The question is at which strain along [1-100] under uniaxial stress the mean nearest-neighbour distance of CdS (wurtzite) reaches 2.5167 Å, to within 0.0010 Å. We answer it by calculation with Stillinger-Weber in LAMMPS. It is worth stating the constraint explicitly: the only settings available for runs are -2.25, -1.5, -0.75 and 0 %.

The first run, at 0 %, gives 2.5266 Å. The value so far is too high. Since stretching a crystal usually moves its atoms apart, the next setting should lie on the side this indicates, and so we take −0.75 %, which gives 2.5162 Å. The result is close enough to the target of 2.5167 Å, and no further runs are needed. An interpolation between the runs places exactly 2.5167 Å at roughly −0.714 %.